Among 9 crystals of space group R-3m that contain tellurium, we look for one with a density of 6.56 g/cm³, to within 0.10 g/cm³. Calculations use PET-OMAD-S in UPET, one candidate per run. Below, each candidate appears with its mean atomic mass, which is already known.

<table>
<tr><th>candidate</th><th>mean atomic mass (u)</th></tr>
<tr><td>AgBiTe2</td><td>143.01</td></tr>
<tr><td>LiGaTe2</td><td>82.97</td></tr>
<tr><td>Pb4Te3Se</td><td>161.32</td></tr>
<tr><td>CuBiTe2</td><td>131.93</td></tr>
<tr><td>Ca2TeSe</td><td>71.68</td></tr>
<tr><td>SnPbTe2</td><td>145.28</td></tr>
<tr><td>Ge4TeS3</td><td>64.29</td></tr>
<tr><td>AgInTe2</td><td>119.47</td></tr>
<tr><td>LiSbTe2</td><td>95.97</td></tr>
</table>

The choice is guided by earlier results for crystals of space group R-3m that contain tellurium, where a higher mean atomic mass mostly went along with a higher density.

First up is CuBiTe2, which gives 8.57 g/cm³. The last value is too high. A lower mean atomic mass points to LiGaTe2, at 82.97 u, which gives 5.79 g/cm³. The linear estimate from the last two results points to a mean atomic mass near 96.53 u. The nearest remaining crystal is LiSbTe2 (95.97 u), which gives 5.84 g/cm³. That's too low, so next is a crystal with a higher mean atomic mass: AgInTe2, at 119.47 u. It gives 7.60 g/cm³. The search comes up empty this time. Every result so far, together with the rule we followed, points to a mean atomic mass between 95.97 u and 119.47 u for the wanted crystal. Yet no untried candidate has a value in that window. LiSbTe2 came closest, with 5.84 g/cm³.